### Which biaxial strain in the (001) plane gives ZrTiGe2O8 (P2) the effective electron mass we want

What biaxial strain in the (001) plane puts the effective electron mass of ZrTiGe2O8 (P2) at 1.80 mₑ? Within 0.02 mₑ is good enough. We try settings one by one with PBE in VASP 6.6.1. The choices are -1.5, -0.75, 0, +0.75 and +1.5 %. Those are the only settings we can run.

We start at 0 %. That gives 1.67 mₑ. We're below the target. Which way to move? One run can't say. So we try +1.5 %, and get 1.94 mₑ.

Put a straight line through those two points. The target sits at roughly +0.72 %. We run +0.75 %, the nearest setting, and get 1.79 mₑ. That is close enough to 1.80 mₑ. The search is done after three runs.